Searching among crystals that contain cadmium for a target density of states near the Fermi level

Among 12 crystals that contain cadmium, the aim is to find one with a density of states near the Fermi level of 0.525 states/eV per atom, within 0.020 states/eV per atom, calculating one candidate at a time with PBE in ABINIT. Earlier calculations give the volume per atom of each candidate, as listed below.

| candidate | structure | volume per atom (Å³) |
|---|---|---|
| Ti2CdN2 | P4mm | 16.6 |
| CdSnSeS | P4/mmm | 24.3 |
| CdSiN2 | P-6m2 | 13.1 |
| CdSnSe2 | P4/mmm | 25.6 |
| CdCo3N | Pm-3m | 11.4 |
| CdNi3N | Pm-3m | 11.5 |
| CdPt | WC type | 17.6 |
| Cd3SnSe4 | P4/mmm | 24.6 |
| Mg3CdN | Pm-3m | 16.8 |
| Cd3SnTe4 | P4/mmm | 29.6 |
| YCd3 | Fm-3m | 23.3 |
| CaCd | CsCl type | 28.5 |

The choice of the next candidate draws on earlier results for crystals that contain cadmium: there, a larger volume per atom mostly accompanies a lower density of states near the Fermi level.

The first candidate is CdSnSe2, with a density of states near the Fermi level of 0.198 states/eV per atom.

Since the value is too low, a crystal with a smaller volume per atom is chosen next. This is Ti2CdN2, with 16.6 Å³, and it gives 0.518 states/eV per atom.

This crystal is therefore the one that was sought.